**Finding the biaxial strain in the (010) plane at which WMo3S8 (Pmm2) reaches a given mean nearest-neighbour distance**

The task is to find the biaxial strain in the (010) plane at which WMo3S8 (Pmm2) has a mean nearest-neighbour distance of 2.4141 Å, within 0.0010 Å, using PBE+D3(BJ) in VASP. Calculations are available only at the following settings: -2, -1, 0, +1 and +2 %.

The search begins at 0 %, with a result of 2.4001 Å. Because stretching a crystal usually moves its atoms apart and the value so far is too low, +2 % is the setting to try next. It gives 2.4136 Å. This is within the tolerance, which ends the search after two runs.